Screening crystals of space group Imm2 by net spin moment per atom

Which of 13 crystals of space group Imm2 has a net spin moment per atom of 1.7 μB, within 0.1 μB? The net spin moment per atom is calculated with PBE in VASP, one candidate at a time. Earlier calculations give the mean nearest-neighbour distance of each candidate:

```json
[
  {"candidate": "TiVO4", "mean nearest-neighbour distance (Å)": 1.915},
  {"candidate": "Mn2HgSe2S", "mean nearest-neighbour distance (Å)": 2.523},
  {"candidate": "CoNiPt", "mean nearest-neighbour distance (Å)": 2.571},
  {"candidate": "Mn2HgTe3", "mean nearest-neighbour distance (Å)": 2.763},
  {"candidate": "CrWN2", "mean nearest-neighbour distance (Å)": 2.071},
  {"candidate": "TiTa2NbO8", "mean nearest-neighbour distance (Å)": 2.017},
  {"candidate": "CaRu2PbO6", "mean nearest-neighbour distance (Å)": 2.087},
  {"candidate": "SrRu2PbO6", "mean nearest-neighbour distance (Å)": 2.112},
  {"candidate": "BaSrRu2O6", "mean nearest-neighbour distance (Å)": 2.132},
  {"candidate": "NbCrO4", "mean nearest-neighbour distance (Å)": 1.884},
  {"candidate": "BaRu2PbO6", "mean nearest-neighbour distance (Å)": 2.138},
  {"candidate": "ZrTiCrN3", "mean nearest-neighbour distance (Å)": 2.113},
  {"candidate": "LaNdAl2Si2", "mean nearest-neighbour distance (Å)": 2.709}
]
```

For crystals of space group Imm2, earlier results show mean nearest-neighbour distance and net spin moment per atom mostly rising together. A larger mean nearest-neighbour distance therefore points to a larger net spin moment per atom. For LaNdAl2Si2, the first candidate, the net spin moment per atom comes out as 0.6 μB. Since the result lies below the target, Mn2HgTe3 comes next, with a larger mean nearest-neighbour distance of 2.763 Å. Its value is 1.7 μB. The search ends here. This crystal meets the target of 1.7 μB.